This search goes through 8 crystals that contain mercury to find a minimum direct gap of 2.696 eV, within 0.050 eV. One candidate is calculated at a time, using LDA in GPAW. Before these calculations, the structures had been relaxed with HSE06+D3.

The candidates and their known mean atomic masses are as follows.

```
candidate        mean atomic mass (u)
HgCl2 (Pnma)                       90
HgCl (I4/mmm)                     118
HgH6C2 (P2_1/c)                    26
HgF (I4/mmm)                      110
GaHgCl4 (P-1)                      69
HgBr (I4/mmm)                     140
HgS (P3_221)                      116
HgI (I4/mmm)                      164
```

For crystals that contain mercury, earlier results show that the minimum direct gap is mostly smaller where the mean atomic mass is higher. This helps in choosing which candidate to try.

The first calculation, for HgF, gives 2.566 eV. That is too low, so the next candidate has a lower mean atomic mass: HgCl2, with 90 u. It gives 2.721 eV. The result meets the target value 2.696 eV. This crystal is the one sought, found after two runs.